The question is at which share of Se replaced by Te the band gap of ZrSeS (single layer) reaches 0.7 eV, within 0.1 eV. Calculations with revPBE in SIESTA 5.4.2 are used to answer it. The structures used here are those obtained from a relaxation with PBEsol. Only the settings 0, 25, 50 and 75 % were available for the calculations.

Starting at 75 %, the calculation yielded 0.0 eV. Because the first run was made at the extreme setting and its result was too low, the search can proceed in one direction only. The run at 50 % followed and gave 0.3 eV. According to a linear estimate based on the last two runs, the target lies at about 17 %. The nearest possible setting is 25 %, and it gave 0.4 eV. The direction was correct but the step too small. Continuing to 0 % gave 0.7 eV. This result falls within the accepted tolerance around the target of 0.7 eV. No further setting was tested.